**MgO (rock salt): finding the thickness of a film with (110) faces that gives a chosen electron affinity**

At which thickness of a film with (110) faces does the electron affinity of MgO (rock salt) come to 2.489 eV, within 0.005 eV? I answered this with PBEsol calculations in VASP. The settings are limited to 4.5, 10.4, 16.4 and 22.3 Å, so any run has to use one of them.

I started at 10.4 Å, which gave 2.580 eV. The result lies above the target, but one run says nothing about the direction, so I added a run at 16.4 Å. That gave 2.502 eV. Closer, but not yet there. Going further, to 22.3 Å, gave 2.490 eV. Since this lies within the tolerance, no further runs were needed. The search took three runs in total.

For reference, here are all of these runs in the order they were carried out.

```
thickness (Å)  electron affinity (eV)
10.4                            2.580
16.4                            2.502
22.3                            2.490
```